We calculate the mean nearest-neighbour distance of InSb (zinc blende) with r2SCAN in the unnamed plane-wave code at several values of the biaxial strain in the (110) plane, and stop when it reaches 2.8533 Å within 0.0020 Å. We restrict the search to -1, 0, +1 and +2 %, since the setup allows runs at these settings only.

The first result is 2.8387 Å, at 0 %. The current value is too low, and stretching a crystal usually moves its atoms apart. The next run therefore uses +1 % and returns 2.8468 Å. Drawing a straight line through the last two results, we expect the target at about +1.8 %. The closest setting we can use is +2 %, which gives 2.8543 Å. This is within the tolerance, so the search ends.